Which of 9 crystals of four elements has an effective electron mass of 0.9 mₑ, within 0.1 mₑ? The effective electron mass is calculated with RPBE in GPAW 26.7.0, one candidate at a time. The crystal structures were relaxed beforehand with PBE, a different method from the one used for the values here. Previous calculations provide the minimum direct gap of each candidate. They are listed in the table below.

| candidate | minimum direct gap (eV) |
|---|---|
| Si2GeSnO8 (Pmmm) | 1.6 |
| Rb3BiSbCl9 (P3m1) | 2.9 |
| LaTaPb2O6 (Pmm2) | 2.3 |
| K3BiSbCl9 (P3m1) | 2.9 |
| Cs3KAg2Sb2 (Pm) | 1.2 |
| Sc3Al3Ga2N8 (P3m1) | 2.7 |
| Tl9Sb2AsS9 (P3m1) | 1.6 |
| Mg2SiGeO6 (R3) | 4.7 |
| Na3BiSbCl9 (P3m1) | 2.8 |

Earlier data on crystals of four elements show a tendency that helps here. Those with a larger minimum direct gap mostly also have a larger effective electron mass, and the next candidate is chosen accordingly. For Rb3BiSbCl9, the first candidate, the calculated effective electron mass is 1.1 mₑ. Since the result lies above the target, we turn to a crystal with a smaller minimum direct gap. This is LaTaPb2O6, at 2.3 eV, and it gives 0.4 mₑ. The last two points, on a straight line, reach the target at a minimum direct gap near 2.7 eV. The nearest candidate still untried is Sc3Al3Ga2N8 (2.7 eV), which gives 0.3 mₑ. Contrary to the rule of thumb, Sc3Al3Ga2N8 takes the value further from the target. Clearly the minimum direct gap is not the only factor, and we go on. Since the result lies below the target, we turn to a crystal with a larger minimum direct gap. This is Na3BiSbCl9, at 2.8 eV, and it gives 1.0 mₑ. The search ends with this crystal, after four runs.